The aim is to find the pressure at which AlBPN (P3m1) has a c-axis lattice thermal conductivity at 300 K of 129.14 W/(m K), within 0.70 W/(m K). The c-axis lattice thermal conductivity at 300 K is calculated with PET-OMat-S+D3(BJ) in UPET. Runs are possible only at the following settings: 0, 2, 4 and 8 GPa.

At 0 GPa, the first calculation yields 120.63 W/(m K).

The first run used the outermost setting and gave a value that is too low. Only settings on one side remain, so the next run uses 4 GPa. It gives 128.69 W/(m K).

With this result inside the tolerance of the target, the search is complete.